## Finding a crystal with a wanted density of states near the Fermi level among crystals that contain titanium

We are looking for a crystal among 10 crystals that contain titanium whose density of states near the Fermi level is 0.469 states/eV per atom, to within 0.040 states/eV per atom. Each candidate is calculated with PBEsol in the unnamed code, one after the other.

Earlier calculations already give the volume per atom for every candidate. These values are collected here.

| candidate | structure | volume per atom (Å³) |
|---|---|---|
| Hf2TiN3 | P-3m1 | 10.743 |
| TiGa | CsCl type | 15.322 |
| TiW2B6 | R-3m | 8.564 |
| TiTaNb2N4 | P3m1 | 10.166 |
| TiNi3 | Cu3Au type | 11.267 |
| HfTi2NbN4 | P-6m2 | 10.141 |
| TiMoN | Imma | 11.779 |
| Ti2AlIr | P4/mmm | 15.149 |
| TiMoN2 | Pnnm | 9.598 |
| ZrTiNi2 | Heusler | 14.543 |

We let earlier results guide the search. For crystals that contain titanium, those with a larger volume per atom have mostly shown a higher density of states near the Fermi level.

1. For the first candidate, ZrTiNi2, the result is 1.299 states/eV per atom.
2. Too high. We therefore moved to a smaller volume per atom and took TiMoN2, with 9.598 Å³. It yields 0.393 states/eV per atom.
3. A straight line through the last two results puts the target at a volume per atom of about 10.013 Å³. Of the remaining candidates, HfTi2NbN4 (10.141 Å³) comes nearest, and it gives 0.420 states/eV per atom.
4. From a linear estimate through the last two points, the target corresponds to a volume per atom near 11.126 Å³. The closest candidate left is TiNi3, at 11.267 Å³, which yields 0.452 states/eV per atom.

With this value inside the tolerance, the search is complete and this crystal is the answer.